Which biaxial strain in the (10-10) plane gives AlGaSbAs (R3m) a mean nearest-neighbour distance of 2.5704 Å? We accept any result within 0.0020 Å. To find out, we run PBE calculations in CP2K. Keep in mind that only a few settings are available. They are -2, -1, 0, +1 and +2 %.

Our starting point is 0 %. There the calculation gives 2.5502 Å. The current value is too low. Here the physics helps, since stretching a crystal usually moves its atoms apart. The next setting is therefore +1 %. It gives 2.5606 Å.

The last two runs define a straight line. That line hits the target near +1.9 %. We run at +2 %, the nearest setting, and obtain 2.5711 Å. That is what we wanted. The target of 2.5704 Å is reached within the tolerance, and the search ends after three runs.